This section searches 9 crystals that contain hafnium for a formation energy of −1.47 eV/atom, with a tolerance of 0.03 eV/atom. We compute the formation energy of one candidate after another with PBE+D3(BJ) in GPAW. The starting point is the mean nearest-neighbour distance of each candidate, which earlier calculations supply as follows.

```
candidate,structure,mean nearest-neighbour distance (Å)
HfSnSe2S2,Cm,2.582
Hf3TeSe5,Cm,2.680
ZrHfTaSe6,Cm,2.628
Hf3SeS5,Cm,2.546
ZrHfCl8,P-1,2.388
HfSnSe2S2,C2/m,2.605
ZrHf2Te2Se4,C2/m,2.710
HfPt2Se6,P-3m1,2.570
Hf3Ti2Te4Se6,P3m1,2.686
```

Earlier results for crystals that contain hafnium show that those with a larger mean nearest-neighbour distance mostly have a higher formation energy. This guides the choice of candidates.

1. We take HfPt2Se6 first and obtain a formation energy of −0.68 eV/atom.
2. We are above the target and move to ZrHfCl8, whose mean nearest-neighbour distance of 2.388 Å is smaller. This gives −1.96 eV/atom.
3. Since the result falls short of the target, the next candidate has a larger mean nearest-neighbour distance. We take Hf3SeS5 (2.546 Å) and find −1.64 eV/atom.

This search does not reach its target of −1.47 eV/atom. After three runs, the results and the guiding rule confine the mean nearest-neighbour distance of the wanted crystal to values between 2.546 Å and 2.570 Å, a range that no untried candidate occupies. The value nearest to it is −1.64 eV/atom, obtained for Hf3SeS5.